I looked for a crystal among 8 crystals of space group F-43m with a volume per atom of 16.17 Å³ within 0.20 Å³, calculating one candidate at a time with PBE in VASP. The candidates and their known mean atomic masses are as follows.

| candidate | mean atomic mass (u) |
|---|---|
| LiMgAuPd | 83.66 |
| MgAl2N2F2 | 20.61 |
| Co2AgSn | 86.11 |
| GeSnPb8C6 | 120.06 |
| BaLiLuTeO6 | 54.28 |
| BaTiSnPbO6 | 60.71 |
| Be4AlCu | 21.10 |
| Ga13Co4P4 | 60.29 |

Earlier results for crystals of space group F-43m point to a rule that holds for most of them: a higher mean atomic mass goes with a larger volume per atom. The candidates were picked on that basis.

For MgAl2N2F2, the first candidate, the result is 11.32 Å³.

The result is below the target, so I took Ga13Co4P4, with a higher mean atomic mass of 60.29 u. It gives 16.13 Å³.

This is the crystal I was looking for, so the search ends here.